# The pressure at which Zn3GaInO6 (R3m) reaches a target density

We look for the pressure at which the density of Zn3GaInO6 (R3m) reaches 6.333 g/cm³ within 0.020 g/cm³, and answer this with PET-OMAD-S calculations in UPET. The available settings are 0, 3, 6 and 12 GPa, and no others.

We start at 0 GPa and obtain 6.111 g/cm³. The current result is too low. It is known that pressure raises the density. The search accordingly steps to 3 GPa, where the value becomes 6.225 g/cm³.

The last two runs, joined by a straight line, point to about 5.8 GPa. At 6 GPa, the nearest available setting, the result is 6.332 g/cm³. With this value inside the tolerance, no further run is needed.